## On the pressure required for a given mean nearest-neighbour distance of Li2TiPbO4 (I-4m2)

The question considered here is which pressure gives Li2TiPbO4 (I-4m2) a mean nearest-neighbour distance of 2.0472 Å, to within 0.0010 Å. It is answered with PBEsol calculations carried out in VASP 6.6.1. The set of settings at which calculations were possible is limited to 0, 2, 4 and 6 GPa.

The starting point is 0 GPa, for which the calculation returns 2.0655 Å.

The search has so far produced a value that is too high. As pressure usually brings the atoms closer together, the next run is made at 4 GPa, which returns 2.0469 Å. This value meets the target of 2.0472 Å within the tolerance, so no further runs are required.